### Picking a crystal from crystals of space group P6_3mc by its elastic constant C11

Which of 9 crystals of space group P6_3mc had an elastic constant C11 of 103 GPa, within 6 GPa? To find out, we calculated the elastic constant C11 of one candidate at a time, using PET-OMat-S in UPET 0.3.1.

Before starting, we collected the volume per atom of every candidate from earlier calculations, as shown in the following table.

<table>
<tr><th>candidate</th><th>volume per atom (Å³)</th></tr>
<tr><td>ZrNiGe</td><td>16.1</td></tr>
<tr><td>HfTaFe4</td><td>13.5</td></tr>
<tr><td>Si3GeC2</td><td>13.2</td></tr>
<tr><td>TiCrAlC</td><td>12.5</td></tr>
<tr><td>MoSi2C3</td><td>11.2</td></tr>
<tr><td>HfFe4W</td><td>13.0</td></tr>
<tr><td>Ga4SbN3</td><td>15.6</td></tr>
<tr><td>Si2GeC3</td><td>11.0</td></tr>
<tr><td>TaAlC2</td><td>13.3</td></tr>
</table>

We used a trend seen in earlier results for crystals of space group P6_3mc: those with a larger volume per atom mostly had a lower elastic constant C11. This guided which candidate we picked. We began with HfTaFe4 and obtained an elastic constant C11 of 190 GPa. Since the value was too high, the next candidate needed a larger volume per atom. We took Ga4SbN3 (15.6 Å³), which gave 102 GPa. Its result fell within the tolerance of the target, and we ended the search after two runs.